We search for the biaxial strain in the (0001) plane that brings the mean nearest-neighbour distance of SrCa2As2 (P-3m1) to 3.030 Å, within 0.004 Å, using PET-OMat-S calculations in UPET. Calculations are available only at -2.4, -1.2, 0, +1.2 and +2.4 %.

Starting at 0 %, the result is 3.008 Å. The result so far is too low. The search continues on the side indicated by the fact that stretching a crystal usually moves its atoms apart, with +2.4 % giving 3.051 Å.

A straight line through the two latest results meets the target near +1.2 %, so +1.2 % is run next. It gives 3.030 Å. This satisfies the target within tolerance, and the search ends.